The pressure at which NbSiC2 (P6_3mc) attains a prescribed lattice parameter c

Calculations with rVV10, carried out in the unnamed code, are used to find the pressure at which NbSiC2 (P6_3mc) has a lattice parameter c of 10.85 Å, to within 0.02 Å. At settings other than 0, 4, 8, 12 and 16 GPa, no runs could be done.

A first run is made at 12 GPa. It gives 10.91 Å.

It is known that pressure usually shortens the lattice parameters. With the current value too high, the search therefore moves to 16 GPa, where the result is 10.85 Å. The result therefore agrees with the target of 10.85 Å within the tolerance, and no further run is needed.